In this exercise I search 11 crystals that contain osmium for a Debye temperature of 568.27 K, within 6.00 K, calculating one candidate at a time with PBEsol in Quantum ESPRESSO 7.5.

The following table gives the known mean atomic mass of every candidate.

```
candidate     structure  mean atomic mass (u)
Nb3Os             Pm-3n                 117.2
OsAs2              Pnnm                 113.4
SrCaOsH6          F-43m                  36.0
HfOs          CsCl type                 184.4
ZrOs          CsCl type                 140.7
VOsSb      half-Heusler                 121.0
OsS2               Pnnm                  84.8
Al4RuOs            Cmmm                  66.5
Al2NiOs          P4/mmm                  75.7
Ti3RuOs2          P-3m1                 104.2
OsRe7             P-6m2                 186.7
```

I choose the candidates using a trend from earlier results: among crystals that contain osmium, the Debye temperature is mostly lower where the mean atomic mass is higher. I start with OsAs2. The calculation gives 433.63 K. This is too low, so I take a crystal with a lower mean atomic mass next: Al4RuOs, whose mean atomic mass is 66.5 u. It gives 569.77 K. With this result I have found the crystal I was looking for.